To identify which of 13 crystals of space group Cm had a volume per atom of 30.8 Å³ within 0.7 Å³, the candidates were calculated individually with rev-vdW-DF2 in VASP 6.6.1.

The following table gives the mean atomic mass of each candidate, which was known before the search began.

| candidate | mean atomic mass (u) |
|---|---|
| Ta2W4C3N3 | 97.94 |
| CdPtGe2O4 | 64.59 |
| Co2NiBrCl5 | 48.19 |
| BiSb3Te3Se3 | 119.40 |
| Al3B3SbN5 | 25.43 |
| Ga3In5S8 | 64.98 |
| W4Se5O3 | 98.18 |
| Ge2Sb4Te7Se | 114.61 |
| Ga2SeS | 62.62 |
| Sn8TeSe7 | 101.88 |
| HgPbSe2 | 141.43 |
| HfCu2SnO4 | 61.04 |
| ZrHfBr5Cl | 88.09 |

In earlier results for crystals of space group Cm, crystals whose mean atomic mass was higher mostly also had a larger volume per atom. Candidates were chosen with this in mind.

The search began with Co2NiBrCl5, which gave a volume per atom of 20.5 Å³.

To raise the result, a candidate with a higher mean atomic mass was selected, namely W4Se5O3 (98.18 u). It gave 17.5 Å³.

The value for W4Se5O3 departed from the target rather than approaching it, indicating that factors other than the mean atomic mass were involved. Being too low, the result led to the choice of BiSb3Te3Se3, a crystal with a higher mean atomic mass of 119.40 u, which yielded 30.3 Å³.

This crystal satisfied the requirement of 30.8 Å³, and the search closed after three runs.